## Which of the crystals that contain carbon has the wanted effective electron mass?

Here the question is which of 12 crystals that contain carbon reaches an effective electron mass of 0.15 mₑ, give or take 0.03 mₑ. The effective electron mass is computed for one candidate at a time, with optB88-vdW in CP2K.

The minimum direct gap of each candidate is known from earlier calculations and is listed in the table below.

| candidate | minimum direct gap (eV) |
|---|---|
| Li2CN2 (I4/mmm) | 3.63 |
| SnC (P6_3mc) | 1.21 |
| CaCN2 (R-3m) | 4.31 |
| Na2PtC2 (P-3m1) | 0.40 |
| SrCN2 (R-3m) | 4.02 |
| Si3Pb2C5 (P3m1) | 1.05 |
| Hf2CN4 (P-3m1) | 2.84 |
| Rb2PtC2 (P-3m1) | 1.09 |
| HfSiC2 (P3m1) | 1.35 |
| Ti2CO2 (I-4m2) | 0.97 |
| NbAlC2 (P6_3mc) | 0.54 |
| K2PtC2 (P-3m1) | 0.98 |

Among crystals that contain carbon, a larger minimum direct gap has mostly gone with a larger effective electron mass in earlier results. This guides which candidate to try next. First, HfSiC2 is calculated, with a result of 0.37 mₑ. The value is too high. Na2PtC2, whose minimum direct gap is smaller at 0.40 eV, comes next and gives 0.14 mₑ. This matches the target of 0.15 mₑ within the tolerance, so this crystal is the one we were looking for, found after two runs.